**Which of the crystals of space group P4/nmm that contain fluorine has the wanted lattice parameter a**

The question is which of 9 crystals of space group P4/nmm that contain fluorine reaches a lattice parameter a of 4.50 Å, to within 0.03 Å. Each candidate is calculated separately with PET-OMat-S+D3(BJ), using UPET.

Below, the candidates are listed together with their mean atomic mass, which is known beforehand.

| candidate | mean atomic mass (u) |
|---|---|
| BaIF | 94.4 |
| BaClF | 63.9 |
| CaClF | 31.5 |
| LaOF | 58.0 |
| BaBrF | 78.7 |
| LaSF | 63.3 |
| BaCdSbF | 97.6 |
| BaSnF4 | 55.3 |
| CaBiS2F | 66.4 |

To decide which candidate to try, we use what is known about crystals of space group P4/nmm that contain fluorine. Earlier results show that those with a higher mean atomic mass mostly have a larger lattice parameter a. Candidate 1 is LaSF, with a calculated lattice parameter a of 4.01 Å. Too low. Following the rule of thumb, we pick BaIF, with a higher mean atomic mass of 94.4 u. The result is 4.65 Å. The result is above the target. The next choice is a crystal with a lower mean atomic mass: BaBrF, at 78.7 u. It gives 4.52 Å. The result lies within the tolerance around the target, which makes this crystal the answer to the search.